The aim is to find the strain along [001] under uniaxial stress at which LiAg3Rh2O6 (C2/m) has a volume per atom of 12.739 Å³, within 0.007 Å³. Method: PBE in VASP. The available settings are 0, +1.5, +3 and +4.5 %, and no others can be run.

The first run, at +1.5 %, gives 12.758 Å³.

0 % comes next, because stretching a crystal usually gives it more volume and the value so far is too high. It gives 12.722 Å³. Between 0 % and +1.5 % the result crosses 12.739 Å³, yet neither setting lands within the tolerance. No setting in between is available. The nearest result is 12.722 Å³, from 0 %. Interpolating linearly gives about +0.7 %.